Task for RbKIBr (P4/mmm): tune the biaxial strain in the (001) plane until the minimum direct gap hits 3.88 eV, within 0.01 eV. All runs use PBE in VASP 6.6.1. The setup allows runs at 0, +1.2, +2.4 and +3.6 % and at no other settings.

We start at 0 % and get 3.98 eV. The first run sits at an end of the available settings and comes out too high. That leaves settings on one side only. Next is +2.4 %, which gives 3.88 eV. This meets the target of 3.88 eV, so no further runs are needed.